I went looking among 10 crystals that contain tungsten for one with an effective electron mass of 3.576 mₑ (tolerance 0.040 mₑ), running GPAW 26.7.0 with PBEsol on one candidate after another. The table below lists the minimum direct gap of each candidate, which I took from earlier calculations.

```
candidate   structure  minimum direct gap (eV)
ZnWPb2O6        Fm-3m                    2.695
Ba2ZnWO6        Fm-3m                    3.109
Ba3WO6          Fm-3m                    2.698
WTeO6            P2_1                    1.694
LiLaW2Se8         I-4                    0.384
HfCu2WO6          R-3                    0.575
WSnO5          Pmn2_1                    1.125
WSi3Pb3O12         R3                    3.765
Sr2ZnWO6        Fm-3m                    3.088
Li2WSnS6           R3                    0.558
```

From what we already know about crystals that contain tungsten, a larger effective electron mass usually comes with a larger minimum direct gap. That guided the next pick. The first crystal I calculated was Ba2ZnWO6, which gave 1.450 mₑ. Too low. Next I took WSi3Pb3O12, whose minimum direct gap is larger (3.765 eV), and got 3.564 mₑ. So this one fits, and I did not need to look further.